The task is to find, among 11 crystals of space group C2/m, one whose formation energy is -0.362 eV/atom to within 0.050 eV/atom. Each candidate is calculated in turn with PBEsol in VASP.

Earlier calculations give the mean nearest-neighbour distance of each candidate, listed in the table below.

```
candidate,mean nearest-neighbour distance (Å)
ScAl4InN6,2.037
CuAg,2.568
ReMo4,2.684
VCrB2,1.969
NaScMn4As4,2.465
CaH2CS3Cl,1.755
Sc9Al2InN12,2.172
TiTa2W,2.785
WMo3Si8,2.587
Y2ScAlGa4N8,2.110
TaFeSi2Pb2,2.659
```

For crystals of space group C2/m, earlier results suggest that the formation energy tends to be higher when the mean nearest-neighbour distance is larger. We let this guide the search.

1. A calculation for VCrB2 comes first and yields -0.738 eV/atom.
2. Too low. We therefore choose Sc9Al2InN12, whose mean nearest-neighbour distance is larger (2.172 Å), and find -1.735 eV/atom.
3. This goes against our rule of thumb: Sc9Al2InN12 lies further from the target. Clearly the mean nearest-neighbour distance does not decide everything, and the search goes on. Since the value is too low, we look for a larger mean nearest-neighbour distance. TiTa2W, at 2.785 Å, gives -0.007 eV/atom.
4. The linear estimate from the last two results is a mean nearest-neighbour distance of about 2.659 Å. We take TaFeSi2Pb2, whose mean nearest-neighbour distance of 2.659 Å is nearest, and obtain 0.344 eV/atom.
5. The value for TaFeSi2Pb2 is further from the target than before. This shows that the mean nearest-neighbour distance alone does not fix the result, and the search continues. Since the value is too high, we look for a smaller mean nearest-neighbour distance. NaScMn4As4, at 2.465 Å, gives -0.384 eV/atom.

Since this crystal meets the target, the search is finished after five runs.